This section finds the biaxial strain in the (001) plane giving ZrHf2TiO8 (P-42m) an in-plane stress of -2.3 GPa, within 0.4 GPa, using MACE-MPA-0 calculations in MACE. No runs are provided outside the set -1, -0.5, +0.5 and +1 %.

The first run, at -1 %, gives -4.3 GPa. Value so far: too low. Physically, more stretching needs more tensile stress. The search therefore moves to -0.5 %, with the result -2.0 GPa.

This value meets the target within the tolerance, and the search is finished after two runs. The interpolated setting for exactly -2.3 GPa is about -0.565 %.